Finding a crystal with a chosen change in volume per atom among mercury-doped crystals

The task is to pick from 13 mercury-doped crystals the one whose change in volume per atom comes within 0.200 % of 2.389 %. Calculations with r2SCAN+D3(BJ)-ATM in the unnamed plane-wave code are run for one candidate at a time.

Earlier calculations give the distance to the site's neighbours of each candidate, as listed in the table below.

| candidate | crystal structure | defect | mean distance to neighbours (Å) |
|---|---|---|---|
| TiZnO3 | R-3 | Hg-doped, cell of 40 atoms | 2.31 |
| CdSiAs2 | I-42d | Hg-doped, cell of 40 atoms | 2.64 |
| GaCuSe2 | I-42d | Hg-doped, cell of 32 atoms | 2.61 |
| ZnMoO4 | P2/c | Hg-doped, cell of 24 atoms | 2.28 |
| CdTe | wurtzite | Hg-doped, cell of 36 atoms | 2.83 |
| SrGa2Au2 | Cmme | Hg-doped, cell of 30 atoms | 2.82 |
| GaS | P6_3/mmc | Hg-doped, cell of 32 atoms | 2.53 |
| Al6InSb7 | R3m | Hg-doped, cell of 56 atoms | 2.76 |
| Al3Ga5N8 | P3m1 | Hg-doped, cell of 48 atoms | 2.21 |
| LaGaO3 | R-3c | Hg-doped, cell of 30 atoms | 2.19 |
| Zn5Te4Se | R3m | Hg-doped, cell of 40 atoms | 2.77 |
| ZnF2 | rutile | Hg-doped, cell of 48 atoms | 2.26 |
| CdAg2SnSeS3 | Cm | Hg-doped, cell of 32 atoms | 2.60 |

Earlier results for mercury-doped crystals show that distance to the site's neighbours and change in volume per atom mostly move in opposite directions, so that a larger distance to the site's neighbours tends to go with a smaller value of change in volume per atom. We use this to guide the choice among the candidates.

The first candidate is Hg-doped Zn5Te4Se, and its change in volume per atom comes out as 1.129 %.

This is too low, so we turn to a crystal with a smaller distance to the site's neighbours: Hg-doped GaCuSe2, whose distance to the site's neighbours is 2.61 Å. It gives 1.426 %.

We are below the target and therefore move to a smaller distance to the site's neighbours. For Hg-doped CdAg2SnSeS3, at 2.60 Å, we find 1.416 %.

Contrary to our rule of thumb, Hg-doped CdAg2SnSeS3 takes us further from the target. Clearly the distance to the site's neighbours does not decide everything, and the search goes on. Since the result is too low, we choose Hg-doped GaS, whose distance to the site's neighbours of 2.53 Å is smaller. The calculation gives −0.172 %.

With Hg-doped GaS the value moved the wrong way, which shows that the distance to the site's neighbours is not the only thing that matters. We carry on. We are below the target and therefore move to a smaller distance to the site's neighbours. For Hg-doped LaGaO3, at 2.19 Å, we find 4.750 %.

The straight line through the two latest results meets the target at a distance to the site's neighbours of about 2.35 Å. Among the remaining crystals Hg-doped TiZnO3, with 2.31 Å, is closest, and its result is 2.329 %.

This crystal is therefore the one we were looking for.